Search over pressure for a wanted volume per atom of Ti3NbSi2Ge2 (Pmmm)

Calculations with r2SCAN in GPAW 26.7.0 were used to find the pressure at which Ti3NbSi2Ge2 (Pmmm) has a volume per atom of 14.113 Å³, within 0.070 Å³. No runs can be made at settings other than 0, 4, 8 and 16 GPa.

At 4 GPa, the first run gave 15.130 Å³. Because the result so far was too high and pressure lowers the volume per atom, 16 GPa was chosen next. It gave 14.067 Å³. The target of 14.113 Å³ is met within the tolerance, so no further runs were needed.